### Formation energy across crystals that contain copper: looking for a match

Question for this entry: which of the 8 crystals that contain copper reaches a formation energy of −0.567 eV/atom (within 0.060 eV/atom)? Each candidate gets its own PBEsol calculation in VASP.

The mean atomic mass is already known for every candidate and is listed below.

| candidate | structure | mean atomic mass (u) |
|---|---|---|
| MgCuMo2O8 | P2 | 34 |
| Ti2CuAu | P4mm | 89 |
| Ba2CuTeO6 | I4/mmm | 56 |
| CdCu2GeS4 | P1 | 55 |
| Al3NiCuRu | P4mm | 51 |
| ScCuAs2 | P4/nmm | 65 |
| Ca2NiCuO6 | P4/mmm | 30 |
| KLiCu2Te2 | P-3m1 | 71 |

Previous results for crystals that contain copper link a higher mean atomic mass with a higher formation energy in most cases, and I choose the next candidate with that in mind. The first candidate is ScCuAs2, and its formation energy comes out as −0.754 eV/atom. To bring the value up I chose KLiCu2Te2, whose mean atomic mass of 71 u is higher. Its result is −0.547 eV/atom. That matches −0.567 eV/atom within tolerance, so I have my crystal.